**Searching crystals of space group C2/m that contain molybdenum for a chosen volume per atom**

Which of these 12 crystals of space group C2/m that contain molybdenum reaches a volume per atom of 15.6 Å³? A miss of up to 0.2 Å³ is allowed. We compute the volume per atom of one candidate after another, using PBEsol in VASP.

The mean atomic mass is already known for every candidate. It is listed below.

| candidate | mean atomic mass (u) |
|---|---|
| TiMoSi4 | 43 |
| CoMo2S4 | 54 |
| In3WMo2O12 | 51 |
| W3Mo4 | 134 |
| Ga3WMo2O12 | 43 |
| Ta2W2Mo3 | 145 |
| WMoB8 | 37 |
| NiRuMo | 85 |
| Al3WMo2O12 | 36 |
| BaMoP2O8 | 35 |
| Zr3MoC4 | 52 |
| Ti2Mo3 | 77 |

In crystals of space group C2/m that contain molybdenum, mean atomic mass and volume per atom mostly move together. Those with a higher mean atomic mass tend to have a larger volume per atom. We choose with this in mind. Al3WMo2O12 comes first. Its volume per atom is 10.0 Å³. Too low. The next candidate should have a higher mean atomic mass. We take W3Mo4 (134 u), which gives 15.5 Å³. This is the crystal we were looking for.